Question: which of the 10 crystals of space group P-3m1 has an elastic constant C13 of 39.02 GPa, within 3.00 GPa? The elastic constant C13 is calculated with PBE in CP2K, one candidate at a time.

Earlier calculations give the following values of volume per atom for the candidates.

```
candidate  volume per atom (Å³)
Sc2AlN3                    10.5
Ca2PbBr6                   32.4
Li2PtC2                    13.8
Rb2PtC2                    27.4
La2O3                      16.8
BaCd2P2                    26.5
KTlBr2                     38.5
KTlI2                      46.1
KTlCl2                     33.8
AlIn2N3                    11.6
```

Trend for crystals of space group P-3m1 from earlier results: larger volume per atom, mostly lower elastic constant C13. The candidates are chosen accordingly.

First candidate: Rb2PtC2, with an elastic constant C13 of 7.00 GPa. Below the target, so the choice moves to a smaller volume per atom. Li2PtC2 (13.8 Å³) gives 19.06 GPa. Too low. Next candidate, smaller in volume per atom: Sc2AlN3 (10.5 Å³), with 83.59 GPa. Estimate (straight line, last two results): volume per atom of 12.8 Å³. Remaining candidate closest to it: AlIn2N3, 11.6 Å³. Result: 81.08 GPa. No crystal found. The volume per atom sought lies between 11.6 Å³ and 13.8 Å³, as follows from the results so far and the rule guiding the search. None of the remaining untried candidates has a volume per atom there. Closest value: 19.06 GPa, for Li2PtC2.